We want to find the share of Ta replaced by Hf at which Ta4WC5 (Immm) has a density of states near the Fermi level of 0.293 states/eV per atom, give or take 0.001 states/eV per atom. To find it, we run RPBE in VASP. Just so it's clear, the relaxation of the structures was done earlier, with PBEsol. The set of possible runs is limited to 0, 25, 50, 75 and 100 %.

The first run, at 100 %, gives 0.254 states/eV per atom.

So the opening run was at the edge of the range, and it gave too low a value. There is no room to go further out, which means every remaining candidate is on one side. We take 75 % next and get 0.290 states/eV per atom.

The last step helped but didn't get us there, so we push on to 25 %, which gives 0.324 states/eV per atom.

Somewhere between 25 % and 75 % the target must be reached, so we try 50 % next and get 0.293 states/eV per atom.

So the result falls within the tolerance, and the search is finished after four runs.

To keep track, the table below lists every run so far in the order it was carried out.

| share replaced (%) | DOS within 0.4 eV of the Fermi level (states/eV per atom) |
|---|---|
| 100 | 0.254 |
| 75 | 0.290 |
| 25 | 0.324 |
| 50 | 0.293 |